### Screening crystals of space group I-4m2 for a target maximum zone-centre phonon frequency without LO shift

To find a maximum zone-centre phonon frequency without LO shift of 663 cm⁻¹ within 30 cm⁻¹ among 12 crystals of space group I-4m2, candidates are calculated one at a time with SevenNet-l3i5 in SevenNet 0.13.0.

Previously calculated volumes per atom of the candidates are given in the table below.

```
candidate    volume per atom (Å³)
LaTaSi2O8                   12.03
YTaSi2O8                    11.32
In3As2P                     28.60
CoNi2Ru3Si3                 13.68
Ti4AsC                      15.84
WMoC                        12.65
Sc2GeTe4                    29.40
Si2Ge3Pb                    25.31
ScTaSi2O8                   10.65
Al3SbAs2                    25.99
AlCoCuIr                    12.72
TaAlSi2O8                   10.00
```

For crystals of space group I-4m2, earlier results indicate that the maximum zone-centre phonon frequency without LO shift is mostly lower where the volume per atom is larger. This guides the choice.

1. The first candidate, Ti4AsC, gives 630 cm⁻¹.
2. Since the result is too low, we turn to a smaller volume per atom and take CoNi2Ru3Si3 (13.68 Å³). It gives 343 cm⁻¹.
3. The result for CoNi2Ru3Si3 runs against the rule of thumb and lies further from the target, so more than the volume per atom matters. We continue. Being too low, the result calls for a smaller volume per atom. TaAlSi2O8, with 10.00 Å³, gives 1030 cm⁻¹.
4. Linearly, the last two results point to a volume per atom of about 11.97 Å³. Among the remaining candidates, LaTaSi2O8 (12.03 Å³) is closest. It gives 1021 cm⁻¹.
5. The value exceeds the target, so AlCoCuIr, with a larger volume per atom of 12.72 Å³, comes next and gives 288 cm⁻¹.
6. This is too low, so a crystal with a smaller volume per atom follows: WMoC (12.65 Å³), which gives 665 cm⁻¹.

This is the crystal sought, and the search ends.